ZnO (wurtzite): adjusting share of O replaced by S to reach a given volume per atom

The task in this entry is to find the share of O replaced by S at which the volume per atom of ZnO (wurtzite) comes to 15.00 Å³, with a tolerance of 0.40 Å³. I use MACE-MPA-0 in MACE 0.3.16. Only the settings 0, 25, 50, 75 and 100 % are open to calculation.

The run at 100 % comes first and gives 20.27 Å³. The first run used a setting at one end of the available range, and its result was too high. Only the settings on one side of it are left, so I run 50 % next. It gives 15.94 Å³. The change was in the right direction but too small, so I take 25 % next and obtain 14.14 Å³. I end the search without a match. Between 25 % and 50 %, two neighbouring settings, the result passes 15.00 Å³, yet both fall outside the tolerance. Of the two, 25 % comes closest with 14.14 Å³. Interpolating linearly, I place the target at about 37 %.